This section determines the share of Zn replaced by Mg at which the band gap of ZnTe (zinc blende) reaches 1.845 eV, within 0.060 eV, using PBEsol calculations in Quantum ESPRESSO 7.5. Runs can be carried out at 0, 25, 50, 75 and 100 %, and at no other setting.

The first run, at 50 %, gives 1.539 eV. As the value falls short of the target and the direction of change is not yet known, a further run at 75 % is made. It yields 1.837 eV. The setting 75 % satisfies the target, giving 1.837 eV. In total, two runs were made.